12 crystals of four elements are candidates. Goal: minimum direct gap 2.236 eV within 0.100 eV. The minimum direct gap of each is computed in turn with r2SCAN in VASP.

Mean nearest-neighbour distance from earlier calculations, by candidate:

```
candidate            mean nearest-neighbour distance (Å)
ZrHf2GeO8 (P-42m)                                   1.95
HfSi2SnO8 (Immm)                                    1.84
CaZrNi2Sb2 (R3m)                                    2.60
Sc2Ga3InN6 (P-3m1)                                  2.18
Hf3SnPb2O9 (P4/mmm)                                 2.23
Zn3HgTe2Se2 (Pmm2)                                  2.55
NaCaBO3 (C2/c)                                      1.73
ScAlGa2N4 (Pm)                                      1.93
MgGe2SnN4 (Cm)                                      1.91
AlGaAsP (P3m1)                                      2.39
Y3Sc3AlN7 (Cm)                                      2.21
GaIn5As3P3 (Cm)                                     2.52
```

Among crystals of four elements, a larger mean nearest-neighbour distance mostly goes with a smaller minimum direct gap, according to earlier results. The search uses this.

GaIn5As3P3 is calculated first: 0.603 eV.

That is too low. Next comes a crystal with a smaller mean nearest-neighbour distance: Sc2Ga3InN6, at 2.18 Å. It gives 2.191 eV.

This crystal is the one sought. Search complete.